**Which of the crystals with the rock-salt structure has the wanted maximum zone-centre phonon frequency without LO shift**

The task is to find, among 12 crystals with the rock-salt structure, a crystal with a maximum zone-centre phonon frequency without LO shift of 318.86 cm⁻¹, give or take 10.00 cm⁻¹. We compute the candidates one by one with MACE-MPA-0 in MACE. For all candidates, the mean atomic mass is known in advance:

```
candidate  mean atomic mass (u)
MgTe                       76.0
SnSe                       98.8
YSb                       105.3
CuO                        39.8
TaGe                      126.8
TiC                        29.9
YBi                       148.9
TiN                        30.9
TiBi                      128.4
BaSe                      108.2
CoH                        30.0
ScAs                       59.9
```

We use a trend from earlier results for crystals with the rock-salt structure: where the mean atomic mass is higher, the maximum zone-centre phonon frequency without LO shift is mostly lower.

The first candidate is CuO. Its maximum zone-centre phonon frequency without LO shift comes out as 206.53 cm⁻¹.

Too low. Next is TiC, whose mean atomic mass is lower, at 29.9 u. The result is 461.00 cm⁻¹.

From the last two results, a straight line gives about 35.4 u for the mean atomic mass. We take TiN (30.9 u) and get 447.90 cm⁻¹.

Summary: no hit. Expected mean atomic mass: between 30.9 u and 39.8 u, based on the results and the search rule. Untried candidates in that range: none. Closest result: CuO, with 206.53 cm⁻¹.